Target: a longitudinal speed of sound of 12.233 km/s for SiC (zinc blende), within 0.020 km/s. Setting varied: biaxial strain in the (001) plane. Method: PBEsol in Quantum ESPRESSO. The data set covers -3.6, -2.4, -1.2 and 0 % and no other settings.

The first run, at 0 %, gives 12.098 km/s.

The first run used a setting at one end of the range. Its result was too low. Only settings on one side are left. The next run uses -2.4 % and gives 12.326 km/s.

A linear estimate from the last two runs gives about -1.4 %. We run at the nearest setting, -1.2 %, and get 12.220 km/s.

This matches the target of 12.233 km/s within the tolerance. The search stops after three runs.